Calculations with PET-MAD-S 1.6 in UPET 0.3.1 are used to find the biaxial strain in the (001) plane that brings the volume per atom of GaMo6As (Pm-3) to 15.20 Å³ within 0.04 Å³. Calculations are available only at the following settings: -2, -1, 0, +1 and +2 %.

A first calculation at -2 % yields 14.66 Å³. With the result too low, the next setting is chosen on the side indicated by physics: stretching a crystal usually gives it more volume. The run at -1 % returns 14.89 Å³. A linear estimate from the last two runs places the target near +0.3 %. The run is therefore made at 0 %, the closest available setting, and gives 15.11 Å³. As the last step was in the right direction but too small, the setting is advanced to +1 %. The result is 15.33 Å³. The target of 15.20 Å³ lies between the results for the neighbouring settings 0 % and +1 %, but neither result is within the tolerance. The closest is 0 %, with 15.11 Å³. A straight line between the two results reaches the target at about +0.4 %.